This entry records the search for the share of Zn replaced by Mg at which the formation energy of Zn6Al3GaO12 (Cm) reaches -2.61 eV/atom, within 0.03 eV/atom. Each run is a MACE-MPA-0 calculation performed in MACE. Calculations are available only at the following settings: 0, 16.7, 50, 83.3 and 100 %.

The initial setting is 0 %, and the corresponding result is -2.09 eV/atom. At the extreme setting used first, the value was too high. This leaves only the settings on one side to be tried. The run at 50 % gives -2.42 eV/atom. A linear estimate based on the last two results places the target near 79 %. The closest setting that can be used is 83.3 %, and it yields -2.62 eV/atom. With this result inside the tolerance, the search is complete after three runs.